This search covers 9 titanium-doped crystals. We seek a substitution energy of 0.789 eV within 0.090 eV. Each candidate is calculated in turn with rVV10 in the unnamed code. Earlier calculations provide the following values of distance to the site's neighbours.

\begin{tabular}{lrrr}
\hline
candidate & crystal structure & defect & mean distance to neighbours (Å) \\
\hline
ZrSnS4 & P-3m1 & Ti-doped, cell of 24 atoms & 2.49 \\
Sb2TeSe2 & R3m & Ti-doped, cell of 35 atoms & 2.78 \\
ScVBr6 & P-31m & Ti-doped, cell of 48 atoms & 2.56 \\
GeBiSb3Se7 & P3m1 & Ti-doped, cell of 48 atoms & 2.70 \\
Zr2HfTe2Se2S2 & C2 & Ti-doped, cell of 27 atoms & 2.65 \\
GeBi2Te4 & R-3m & Ti-doped, cell of 28 atoms & 2.92 \\
NbS3 & P-1 & Ti-doped, cell of 32 atoms & 2.57 \\
Hf2TaSnS8 & P3m1 & Ti-doped, cell of 48 atoms & 2.48 \\
InBi3Se6 & Cm & Ti-doped, cell of 30 atoms & 2.70 \\
\hline
\end{tabular}

The choice follows a trend from earlier results for titanium-doped crystals: where the distance to the site's neighbours is larger, the substitution energy is mostly lower. A first calculation, for Ti-doped ZrSnS4, gives 1.040 eV. This is too high, so a crystal with a larger distance to the site's neighbours is next: Ti-doped ScVBr6, with 2.56 Å. It gives 1.476 eV. The value for Ti-doped ScVBr6 moved away from the target. Thus distance to the site's neighbours is not the only factor. We go on. Since the value is too high, we try Ti-doped Zr2HfTe2Se2S2. Its distance to the site's neighbours of 2.65 Å is larger. The result is 0.824 eV. This crystal is the one sought, and the search stops.